Using MACE-MPA-0 in MACE, we search for the strain along [001] under uniaxial stress that gives CoNiCuSn (P2_1/m) a density of 9.398 g/cm³, within 0.006 g/cm³. At settings other than -1.5, -0.75, 0, +0.75 and +1.5 %, no runs could be done.

The search begins at 0 %, and the result there is 9.345 g/cm³. Up to this point the value was too low. It is known that stretching a crystal usually lowers its density, so the search moved to -1.5 % and obtained 9.402 g/cm³.

The difference from the target is within the tolerance, and the search was complete after two runs. Exactly 9.398 g/cm³ would lie at about -1.395 %, based on interpolation between the runs.